## Search for a target surface energy among films with (0001) faces

The aim is to find, among 15 films with (0001) faces, one with a surface energy of 0.985 J/m² to within 0.100 J/m². Candidates are calculated one after another using r2SCAN in GPAW.

Known from earlier calculations, the mean nearest-neighbour distance of the candidates is as follows.

| candidate | crystal structure | film | mean nearest-neighbour distance (Å) |
|---|---|---|---|
| GaAs(0001) | R-3m | 13.3 Å | 2.46 |
| Bi(0001) | R-3m | 3.9 Å | 3.08 |
| Ge(0001) | hcp | 7.5 Å | 2.92 |
| Cu3Sn(0001) | P6_3/mmc | 8.5 Å | 2.61 |
| La(0001) | hcp | 8.9 Å | 3.71 |
| Li(0001) | hcp | 10.0 Å | 3.03 |
| WSi2(0001) | P6_222 | 4.4 Å | 2.53 |
| Na3Sb(0001) | P6_3/mmc | 9.5 Å | 3.08 |
| Te(0001) | P3_121 | 4.0 Å | 2.58 |
| Na3Bi(0001) | P6_3/mmc | 9.6 Å | 3.14 |
| B6P(0001) | R-3m | 7.9 Å | 1.73 |
| NbSi2(0001) | P6_222 | 11.0 Å | 2.58 |
| Hf(0001) | hcp | 15.0 Å | 3.03 |
| B(0001) | R-3m | 4.2 Å | 1.70 |
| CrSi2(0001) | P6_222 | 8.4 Å | 2.39 |

Guided by earlier results for films with (0001) faces, in which a larger mean nearest-neighbour distance mostly came with a lower surface energy, the search picks its candidates accordingly. Calculation begins with GaAs(0001), which gives 1.330 J/m². Because the last result is too high, Cu3Sn(0001) is chosen next for its larger mean nearest-neighbour distance, 2.61 Å. It yields 1.017 J/m². This crystal is therefore the one sought, and the search ends.